Using PBEsol in CP2K 2026.2, I calculate the minimum direct gap of 8 crystals of space group Cm one at a time until one gives 0.8 eV within 0.1 eV. Before these calculations, the structures were relaxed with r2SCAN.

The mean atomic mass of each candidate is already known and is listed below.

<table>
<tr><th>candidate</th><th>mean atomic mass (u)</th></tr>
<tr><td>KPH2SeO3</td><td>25</td></tr>
<tr><td>HfTi3O8</td><td>38</td></tr>
<tr><td>CdCu2SiTe3Se</td><td>91</td></tr>
<tr><td>Y2SiGeO7</td><td>36</td></tr>
<tr><td>MgCd6Te6Se</td><td>110</td></tr>
<tr><td>In4Te5S</td><td>113</td></tr>
<tr><td>ZrSi2GeO8</td><td>29</td></tr>
<tr><td>W3MoO12</td><td>52</td></tr>
</table>

My choice was guided by earlier results for crystals of space group Cm. In these, a higher mean atomic mass mostly comes with a smaller minimum direct gap. Starting with HfTi3O8, I obtain a minimum direct gap of 2.5 eV. That is too high, so I take a crystal with a higher mean atomic mass next: CdCu2SiTe3Se, with 91 u. It gives 0.2 eV. Since the value is below the target, I choose W3MoO12, whose mean atomic mass is lower at 52 u. Its result is 1.1 eV. The search ends here with no match. Judging by what I have computed and by the rule I followed, the mean atomic mass should lie between 52 u and 91 u. Among the candidates I have not yet tried, none lies there. Of all the crystals I did compute, W3MoO12 came closest, with 1.1 eV.